This search looks for the biaxial strain in the (001) plane that gives Nb2AsP (Pc) a density of 7.63 g/cm³, within 0.02 g/cm³. Each run is a calculation with PBEsol in GPAW. Runs were possible at a fixed set of values, namely -3, -1.5, 0, +1.5 and +3 %.

The search begins at 0 %, which gives 7.41 g/cm³.

A known effect guides the next step: stretching a crystal usually lowers its density. The value so far is too low. So the search moves to -3 %. That run gives 7.63 g/cm³.

It lies within the tolerance of the target. No further run is needed.